**Locating the biaxial strain in the (001) plane at which HfTi3Si4 (Pmn2_1) attains a given volume per atom**

The aim here is to find the biaxial strain in the (001) plane for which HfTi3Si4 (Pmn2_1) has a volume per atom of 14.38 Å³, within 0.02 Å³, using LDA calculations in Quantum ESPRESSO. Runs are limited to -1.5, -1, -0.5 and 0 %, and no intermediate settings are available.

The initial calculation at 0 % yields 14.71 Å³.

Physically, stretching a crystal usually gives it more volume. As the value so far is too high, the next run was made with -0.5 %, which yields 14.60 Å³.

A straight line through the last two runs reaches the target at about -1.50 %. The nearest available setting is -1.5 %, which gives 14.38 Å³.

With this, the target of 14.38 Å³ is met within the tolerance, and the search stops here.